### Selecting one of the crystals of space group R-3c by its minimum direct gap

The task is to find, among 10 crystals of space group R-3c, one with a minimum direct gap of 4.7 eV ± 0.2 eV. Candidates are calculated one after another with HSE03 in VASP 6.6.1. Lattice and atomic positions were taken from an earlier relaxation carried out with PBEsol.

As a guide, the mean atomic mass of each candidate, already known, is listed in the following table.

```
candidate,mean atomic mass (u)
Al2O3,20.39
TiHgO3,59.29
LiTaO3,47.18
Sc2O3,27.58
YAlO3,32.78
LiNbO3,29.57
Ga2O3,37.49
In2O3,55.53
AlF3,20.99
LiBiO3,52.78
```

Among crystals of space group R-3c, a higher mean atomic mass has mostly gone together with a smaller minimum direct gap in earlier results. The search uses this as a guide. Starting with In2O3, the calculated minimum direct gap is 2.5 eV. Since the value is too low, the next crystal should have a lower mean atomic mass. The choice is Ga2O3, at 37.49 u, and it yields 4.5 eV. The result matches the target of 4.7 eV within the tolerance, and this crystal is the one sought. The search ends after two runs.